Looking for the share of Si replaced by Pb that puts the lattice parameter b of SiSn (Cm) at 4.723 Å to within 0.020 Å, using vdW-DF-C09 calculations in SIESTA. The available settings are limited to 0, 25, 50, 75 and 100 %, and the answer must be sought among these.

We started at 0 % and got 4.243 Å. Since the first run already used an extreme setting and its value was too low, the search can only move one way. 25 % is next and gives 4.399 Å. A straight line through the last two runs hits the target at about 77 %. The nearest available setting is 75 %, which gives 4.659 Å. Good direction, too small a step. Going further to 100 % gives 4.773 Å. Between 75 % and 100 %, which sit next to each other among the available settings, the result passes through 4.723 Å, but neither run lands within the tolerance. We keep 100 % as the closest, at 4.773 Å. Drawing a straight line between the two gives about 89 % for the target.